### Tuning the lattice parameter a of GaB5P3N3 (P3m1) by pressure

We search for the pressure that brings the lattice parameter a of GaB5P3N3 (P3m1) to 2.783 Å. The tolerance is 0.001 Å. All runs use rev-vdW-DF2 in VASP 6.6.1. Calculations can be done for 0, 1.5, 3 and 4.5 GPa and for no other setting.

First run: at 0 GPa, the value is 2.792 Å.

So far the result is too high. Since pressure usually shortens the lattice parameters, the next run uses 1.5 GPa. The result is 2.783 Å. With 2.783 Å at 1.5 GPa, the target is met after two runs.